### Rb2S (antifluorite): density as controlled by pressure

Target: a density of 3.862 g/cm³ ± 0.040 g/cm³ for Rb2S (antifluorite). The setting varied is pressure, and each run is a PBEsol calculation in ABINIT. The available settings are limited to 0, 2, 4, 6 and 8 GPa.

The search begins at 2 GPa, which yields 3.272 g/cm³. It is known that pressure raises the density. As the value at this point was too low, 6 GPa was chosen next and returned 3.688 g/cm³.

A straight line through the last two runs reaches the target at about 7.7 GPa. The nearest available setting is 8 GPa, which gives 3.856 g/cm³. This meets the target within the tolerance, and the search finished after three runs.